Using PBE in VASP 6.6.1, we look for the biaxial strain in its plane at which In4TeS3 (single layer) has a minimum direct gap of 1.878 eV, give or take 0.010 eV. The settings we can compute are limited to 0, +1, +2 and +3 %.

We start at +2 %, which gives 1.792 eV. We are below the target but do not yet know which way to go, so we also run at +3 %. That gives 1.714 eV. From a straight line through the two latest points, the target should lie near +0.9 %. At +1 %, the nearest available setting, we get 1.871 eV. That is within the tolerance, so the search stops here.